Which of 11 single layers that contain iodine has an ionisation energy of 5.62 eV, within 0.05 eV? The ionisation energy is calculated with PBEsol in GPAW for one candidate at a time.

The table below summarises the mean nearest-neighbour distance of the candidates, known from earlier calculations.

\begin{tabular}{lr}
\hline
candidate & mean nearest-neighbour distance (Å) \\
\hline
CrGaS2I2 & 2.5060 \\
CuI & 2.5788 \\
In2PICl2 & 2.6429 \\
Na2ReI6 & 2.8213 \\
CdGeI6 & 2.7783 \\
PbI2 & 3.2135 \\
GeI2 & 2.9786 \\
GeSnPI & 2.6271 \\
BiSbI2Br4 & 2.8657 \\
CdGeI4 & 2.9756 \\
ZnSnI6 & 2.8182 \\
\hline
\end{tabular}

Earlier results for single layers that contain iodine show that those with a larger mean nearest-neighbour distance mostly have a higher ionisation energy, which guides the choice among these candidates.

Calculated first, GeSnPI gives 5.14 eV. Next, because the value is too low, comes ZnSnI6, whose mean nearest-neighbour distance of 2.8182 Å is larger. Its result is 6.14 eV. By a linear estimate from the last two results, the target corresponds to a mean nearest-neighbour distance of about 2.7188 Å. The closest remaining candidate, CdGeI6 at 2.7783 Å, gives 6.06 eV. Since the result is too high, the next candidate has a smaller mean nearest-neighbour distance. This is In2PICl2, at 2.6429 Å, and it gives 5.25 eV. Taken together, the results so far and the rule guiding the search place the sought crystal at a mean nearest-neighbour distance between 2.6429 Å and 2.7783 Å. None of the candidates not yet computed falls in that range, so the search closes after four runs without a match. The nearest value came from In2PICl2, at 5.25 eV.